Question: which of the 11 crystals of three elements has a Debye temperature of 805.42 K, within 20.00 K? The Debye temperature is calculated with PBE in VASP, one candidate at a time.

Known in advance, the mean atomic mass of every candidate:

```
candidate         mean atomic mass (u)
ScAsO4 (I-4)                      30.6
MgHfO3 (R-3)                      50.2
In2TeSe (P4/mmm)                 109.1
TiAlIr (P3m1)                     89.0
YAlO3 (R32)                       32.8
NbVC2 (P4/mmm)                    42.0
Al4GaP5 (I-4m2)                   33.3
NaAlO2 (R-3m)                     20.5
Mn6FePd (Pm-3)                    61.5
AlCoCu (P3m1)                     49.8
YInN2 (I4_1/amd)                  57.9
```

Earlier results for crystals of three elements show that those with a higher mean atomic mass mostly have a lower Debye temperature. This guides the choice among the candidates.

For Mn6FePd, the first candidate, the Debye temperature is 438.14 K.

Since the last result is too low, the next candidate has a lower mean atomic mass: NaAlO2, at 20.5 u, giving 793.27 K.

The target is 805.42 K, and this crystal meets it. Total: two runs.